### Search over the biaxial strain in the (0001) plane for a target in-plane stress of MnCdSeS (R3m)

The aim is an in-plane stress of −1.137 GPa for MnCdSeS (R3m), within 0.200 GPa. The biaxial strain in the (0001) plane required is searched for with PBEsol in the unnamed code. No settings other than -2, -1, +1 and +2 % were considered in the runs.

Starting at +2 %, a value of 2.258 GPa is obtained. So far the value is too high. +1 % is tried next, since more stretching needs more tensile stress. It gives 1.139 GPa.

The target is estimated at about −1.0 % by a straight line through the last two points. A run at −1 %, the nearest available setting, gives −1.105 GPa. This is within the tolerance, and the search is ended.